A step-by-step screen of sheets that contain selenium for a wanted effective hole mass

This search asks which of 10 sheets that contain selenium reaches an effective hole mass of 0.453 mₑ, with a tolerance of 0.010 mₑ. The calculations use rVV10 in VASP 6.6.1 and treat the candidates one by one. For each candidate we also know the minimum direct gap from previous calculations. These values are collected in the following table.

\begin{tabular}{lrr}
\hline
candidate & form & minimum direct gap (eV) \\
\hline
Al2Se5 & 2 layers & 1.44 \\
HfIn2Se3 & single layer & 0.63 \\
Th2SeS5 & single layer & 1.97 \\
MoSe2 & single layer & 1.40 \\
MgPSe3 & 3 layers & 1.89 \\
Ge2SeS & 3 layers & 1.12 \\
AsSe2 & single layer & 1.66 \\
Sn4SeS7 & single layer & 1.25 \\
PbSeO3 & 2 layers & 3.08 \\
Hf4SeS7 & single layer & 1.14 \\
\hline
\end{tabular}

Earlier results for sheets that contain selenium show that those with a larger minimum direct gap mostly have a larger effective hole mass as well, and we can use this to guide our choice.

To get started, we calculate Ge2SeS and obtain 0.583 mₑ. The result is too high. Following our rule, we turn to HfIn2Se3, which has a smaller minimum direct gap of 0.63 eV, and obtain 0.447 mₑ. This crystal therefore meets the target of 0.453 mₑ within the tolerance, and the search stops after two runs.